In this example we had 12 crystals of space group R-3m and wanted to find one with a minimum direct gap of 3.760 eV, within 0.200 eV. We calculated the minimum direct gap with PBEsol in VASP, one candidate at a time. The following table shows the formation energy for each candidate, taken from earlier calculations.

| candidate | formation energy (eV/atom) |
|---|---|
| Zr2HfGeO8 | −2.9268 |
| BP | −0.3373 |
| BaCN2 | −0.8694 |
| SnSiO4 | −2.0459 |
| AlIn3Cd2O8 | −1.7570 |
| Mg2GaIn3O8 | −2.0196 |
| LaSb5O12 | −1.8168 |
| SrSnF4 | −3.0868 |
| Li4NF | −1.1841 |
| Rb4LiF5 | −2.6214 |
| NaLiSb2F12 | −2.5437 |
| Ga3In2N5 | 0.0039 |

We used a trend seen in earlier results for crystals of space group R-3m: those with a higher formation energy mostly had a smaller minimum direct gap. This guided which candidate we picked. We began with Li4NF and obtained a minimum direct gap of 0.732 eV. Too low. We moved to a crystal with a lower formation energy and chose SrSnF4, at −3.0868 eV/atom. Its result was 3.881 eV. This crystal met the target of 3.760 eV within the tolerance, so we stopped.